Target: a density of 5.988 g/cm³ (tolerance 0.006 g/cm³) for SnSe2 (CdI2 type), adjusted through the biaxial strain in the (0001) plane. Method: MACE-MPA-0+D3(BJ), MACE 0.3.16. The computed settings are restricted to -1.5, -1, -0.5 and 0 %.

The search starts at 0 %, with a result of 5.943 g/cm³. Because stretching a crystal usually lowers its density and the present value is too low, setting -0.5 % was taken next. It gave 5.984 g/cm³. This meets the target within the tolerance, so the search terminates.